# The minimum direct gap of films that contain aluminium: finding a suitable crystal

In this exercise, the minimum direct gap of 12 films that contain aluminium is calculated candidate by candidate with r2SCAN in VASP, until one is found at 1.264 eV within 0.060 eV.

Earlier work has established the mean nearest-neighbour distance of all candidates. The values are as follows.

```
candidate        crystal structure    film  mean nearest-neighbour distance (Å)
Al4GaAs5(010)                   Cm   6.0 Å                                 2.44
CaAl2O4(010)                P2_1/m   7.5 Å                                 1.93
Al3InN4(010)                    Cm   6.4 Å                                 1.86
AlInO3(10-10)             P6_3/mmc   8.5 Å                                 1.90
Al4GaSb5(010)                 Imm2  10.9 Å                                 2.66
AlGa4As5(100)                 Imm2   4.0 Å                                 2.39
AlGa2Sb2As(100)               Imm2   8.6 Å                                 2.55
AlGa2Sb3(100)                I-4m2   4.4 Å                                 2.61
Al2BAs3(010)                  Imm2  17.1 Å                                 2.23
AlP(10-10)                wurtzite  13.4 Å                                 2.33
Al2BAsP2(100)                 Imm2   7.3 Å                                 2.11
Al2GaSb3(11-20)               P3m1   6.5 Å                                 2.66
```

Earlier results for films that contain aluminium show that those with a larger mean nearest-neighbour distance mostly have a smaller minimum direct gap. This guides the choice of the next candidate. Starting with AlP(10-10), we obtain 2.317 eV. Too high a value calls for a larger mean nearest-neighbour distance. The next candidate is AlGa2Sb3(100), at 2.61 Å, and it yields 1.256 eV. The value is within the tolerance of the target, and this crystal is the one sought.